Share of Zn replaced by Mg as a control on the lattice parameter c of KZn4AsO3 (P-6m2)

At which share of Zn replaced by Mg does the lattice parameter c of KZn4AsO3 (P-6m2) come to 4.256 Å, within 0.002 Å? Calculations with PBE in VASP are used to answer this. The available settings were limited to 0, 25, 50, 75 and 100 %.

The first run, at 75 %, gives 4.297 Å. A second run at 25 % is needed, because the value is too high and one point alone does not show the direction. It gives 4.252 Å. The runs at 25 % and 75 % lie on either side of the target, so 50 % is chosen next. The result is 4.257 Å. This is within the tolerance, and the search ends after three runs.